For Ti2CdPb (Pmmm), the task is to tune the biaxial strain in the (001) plane until the Fermi velocity is 2.96 ×10⁵ m/s to within 0.01 ×10⁵ m/s. The calculations were done with PBE in VASP. Only -1.5, -0.75, 0, +0.75 and +1.5 % are available as settings for the runs, so intermediate values can't be checked directly.

The first run, at 0 %, gives 3.01 ×10⁵ m/s. The value is above the target, but a single run doesn't show the direction. A second run at +1.5 % gives 3.05 ×10⁵ m/s. A straight line through the last two runs hits the target at about -1.87 %. The nearest setting available is -1.5 %, which gives 2.96 ×10⁵ m/s. Good enough, as it's inside the tolerance, and the search ends there.